For SiGe5N8 (Pm), the strain along [001] under uniaxial stress was sought at which the volume per atom equals 12.085 Å³, within 0.005 Å³. The answer was obtained from PBEsol calculations in Quantum ESPRESSO 7.5. Only -0.75, 0, +0.75 and +1.5 % are available as settings for these runs.

At 0 %, the first run gave 12.049 Å³.
It is known that stretching a crystal usually gives it more volume. With the current value too low, the search was therefore moved to +0.75 %, where 12.085 Å³ was found.
With this result the target of 12.085 Å³ is reached within the tolerance, and the search was ended after two runs.